Our task is to find, among 14 crystals that contain selenium, a crystal whose minimum direct gap is 4.1 eV, within 0.1 eV. We use G0W0@PBE in ABINIT 10.8.3 and calculate one candidate after another. Before these calculations, the crystal structures had been relaxed with a different method, r2SCAN.

For every candidate, the mean atomic mass is known in advance:

| candidate | mean atomic mass (u) |
|---|---|
| MgSe (wurtzite) | 52 |
| HfSnTe2Se2 (C2) | 118 |
| BeSe (zinc blende) | 44 |
| MgSnTeSe (P3m1) | 87 |
| CsAu3Se2 (P-3m1) | 147 |
| MgCdSeS (Pmm2) | 62 |
| CdSe (zinc blende) | 96 |
| BeCdSeS (Pmm2) | 58 |
| Ba3SeO2 (P-3m1) | 87 |
| Rb2Se (antifluorite) | 83 |
| K2Se (antifluorite) | 52 |
| HgSe (P3_221) | 140 |
| Mg2SeS (P-4m2) | 40 |
| GaCuSeS (Pmm2) | 61 |

We can use a trend seen in earlier results for crystals that contain selenium. Those with a higher mean atomic mass mostly have a smaller minimum direct gap, which tells us where to look. First we calculate Ba3SeO2 and get a minimum direct gap of 3.1 eV. To bring the value up, we go to a crystal with a lower mean atomic mass: MgCdSeS, at 62 u. This gives 2.7 eV. This time the rule of thumb did not work: the result for MgCdSeS moved away from the target. Other things besides the mean atomic mass matter, and the search goes on. Since the result is too low, the next candidate should have a lower mean atomic mass. We take Mg2SeS (40 u) and get 4.3 eV. With a straight line through the last two results, the target should be at a mean atomic mass of about 43 u. Nearest to that among the rest is BeSe, at 44 u, which gives 5.6 eV. BeSe moved us away from the target, which the rule of thumb did not predict. This shows that the mean atomic mass is only part of the story. We continue the search. To bring the value down, we go to a crystal with a higher mean atomic mass: GaCuSeS, at 61 u. This gives 0.4 eV. That is too low, so next we try a crystal with a lower mean atomic mass: MgSe, whose mean atomic mass is 52 u. It gives 4.0 eV. MgSe meets the target with 4.0 eV, after six runs.